### Searching over pressure for a target density in CoNi2Pd3Si3 (I-4m2)

Our question: at what pressure does the density of CoNi2Pd3Si3 (I-4m2) reach 7.52 g/cm³, within 0.02 g/cm³? We answer it with r2SCAN calculations in VASP. The answer must come from the settings we can actually run. Those are 0, 3, 6 and 12 GPa, and only those.

The first run is at 3 GPa. It gives 7.66 g/cm³.

Physics tells us that pressure raises the density. The value is too high, so we step to 0 GPa. The result is 7.53 g/cm³.

That is within the tolerance, so the search ends.